The question addressed here is what biaxial strain in the (001) plane gives HBr (Cmc2_1) a band gap of 5.20 eV, allowing a deviation of 0.01 eV. It is answered by calculations with r2SCAN+D3(BJ) in VASP 6.6.1. Results can be obtained at -2.4, -1.2, 0, +1.2 and +2.4 %, but not at intermediate or further settings.

The value obtained at 0 %, the starting point, is 5.26 eV. The result lies too high, and one run alone does not indicate the direction of change. A second calculation at +2.4 % yields 5.32 eV. A linear estimate from the last two results places the target near -2.4 %, so the next run is made at -2.4 %, yielding 5.20 eV. This agrees with the target of 5.20 eV within the tolerance, and the search ends after three runs.

All of the runs discussed so far are collected in the table below, in chronological order.

```
strain (%),band gap (eV)
0,5.26
2.4,5.32
-2.4,5.20
```